For Ga6In2Te3Se5 (P3m1), the pressure is sought at which its lattice parameter c comes to 32.6652 Å, within 0.0600 Å, by means of r2SCAN+D3(BJ) calculations performed with GPAW 26.7.0. Calculations are available only at 0, 0.5, 1 and 2 GPa, so the answer can be given only in terms of these settings.

Starting at 2 GPa, the first run returns 32.0466 Å. The present value is too low. Given that pressure usually shortens the lattice parameters, the appropriate step is towards 0.5 GPa, and the run at that setting returned 32.8072 Å. A straight line through the last two runs reaches the target at about 0.78 GPa. The nearest available setting is 1 GPa, which gives 32.5052 Å. The search ends without a setting that meets the tolerance. The target of 32.6652 Å lies between the results at the neighbouring settings 0.5 GPa and 1 GPa, yet neither comes close enough, the nearer being 0.5 GPa with 32.8072 Å. A straight line between the two results would reach the target at about 0.74 GPa.

The complete sequence of runs set out above is given in the table below, from the first calculation to the last.

| pressure (GPa) | c (Å) |
|---|---|
| 2 | 32.0466 |
| 0.5 | 32.8072 |
| 1 | 32.5052 |